## Finding a crystal with the wanted effective hole mass among crystals of space group Pm

This search covers 10 crystals of space group Pm. The goal is an effective hole mass of 0.590 mₑ within 0.040 mₑ, and we calculate candidates one at a time using r2SCAN in the unnamed code. Earlier calculations give the band gap of each candidate, listed below.

```
candidate     band gap (eV)
Y2Sc3InN6             1.465
Ga4In4As7P            0.433
Y2Au2SO3              2.672
AlGaInBP4             0.913
MgMnCu4Si2S8          1.526
ZrSi4GeN8             2.998
GaIn2BP4              0.481
TaNbV2O10             2.053
Li2YSbTe3Se           1.133
Al3Ga2InP6            1.768
```

Among crystals of space group Pm, a larger band gap has mostly gone with a larger effective hole mass in earlier results. We use that to guide the choice.

The first candidate is AlGaInBP4, and its effective hole mass comes out as 0.272 mₑ.

Too low a value calls for a larger band gap. The candidate MgMnCu4Si2S8, with 1.526 eV, is calculated next and gives 0.792 mₑ.

Drawing a straight line through the last two points, the target should sit at a band gap near 1.288 eV. The closest remaining candidate is Li2YSbTe3Se at 1.133 eV, which gives 0.324 mₑ.

From a straight line through the last two results, the target lies at a band gap of about 1.356 eV. The best match left is Y2Sc3InN6, with 1.465 eV, and it gives 0.417 mₑ.

The search stops here without a match. Going by the results so far and the rule that guided the search, the crystal we are after should have a band gap between 1.465 eV and 1.526 eV, but none of the candidates not yet tried falls in that range. The closest result came from Y2Sc3InN6, at 0.417 mₑ. This took four runs in total.